# Finding a crystal with a chosen effective electron mass among crystals of space group P4/mmm

Among 12 crystals of space group P4/mmm, we look for one whose effective electron mass comes to 0.254 mₑ, allowing 0.010 mₑ either way. We calculate the effective electron mass with PBE in VASP 6.6.1, one crystal at a time. The following table gives one value per candidate: its band gap, as found in earlier calculations.

| candidate | band gap (eV) |
|---|---|
| Lu2ScAlO6 | 2.60 |
| KZr2BiO6 | 2.01 |
| Sr3Ti2SnO9 | 1.83 |
| CaGeSn2O6 | 1.55 |
| ScAlN2 | 0.73 |
| Rb2SnPbCl6 | 1.42 |
| Ca6SbPCl6 | 1.76 |
| Hf3SnO8 | 1.64 |
| LiInBr2 | 1.21 |
| Ca2ZrPbO6 | 1.85 |
| KScSn2O6 | 1.22 |
| CsRbPb2Br6 | 1.78 |

Let us use what is already known about crystals of space group P4/mmm. For these crystals, earlier results show that a larger band gap mostly comes with a larger effective electron mass, and this helps us decide which candidate to try.

First we take Hf3SnO8, for which the effective electron mass is 0.358 mₑ. The result is above the target. Moving to a smaller band gap leads to KScSn2O6, whose band gap is 1.22 eV. The calculation gives 0.214 mₑ. Joining the last two results with a straight line points to a band gap near 1.34 eV. We choose Rb2SnPbCl6, whose band gap of 1.42 eV is closest, and get 0.246 mₑ. We can stop here: this crystal meets the target of 0.254 mₑ.